# Searching crystals of three elements for a chosen band gap

We search 9 crystals of three elements for one with a band gap of 3.4 eV, within 0.1 eV. One candidate at a time is calculated with PBE+D3(BJ) in CP2K. All structures had first been relaxed with PBEsol. The properties were then calculated with another method. Below, the candidates are listed together with their mean atomic mass, which is known beforehand.

| candidate | structure | mean atomic mass (u) |
|---|---|---|
| SrCdF4 | P4/mmm | 46 |
| Mg2As2O7 | C2/m | 28 |
| In2AgAu | Pmma | 134 |
| Al2B3N5 | C2 | 16 |
| Al2AsP | R3m | 40 |
| In6Au2Sn | P-3m1 | 134 |
| AlInO3 | Cm | 38 |
| SnPbO3 | Imma | 75 |
| GaInP2 | Pmn2_1 | 62 |

Among crystals of three elements, a higher mean atomic mass mostly goes with a smaller band gap, as earlier results show. We use this to choose among the candidates.

1. The first candidate is GaInP2. Its band gap comes out as 1.0 eV.
2. The value is short of the target, so a crystal with a lower mean atomic mass comes next. For Al2B3N5, with 16 u, the result is 3.3 eV.

So the answer is Al2B3N5, with 3.3 eV, found after two runs.